# Setting the minimum direct gap of AlGa2N3 (Imm2) by strain along [010] under uniaxial stress

For AlGa2N3 (Imm2), the strain along [010] under uniaxial stress is sought that brings the minimum direct gap to 2.903 eV, within 0.006 eV, using r2SCAN calculations in the unnamed code. Only the settings -1, 0, +1 and +2 % can be computed.

The first run, at 0 %, gives 2.958 eV. This is too high, and a single run does not show which way to go. A second run at +1 % gives 2.905 eV. The result lies close enough to 2.903 eV, within the tolerance, and the search is complete.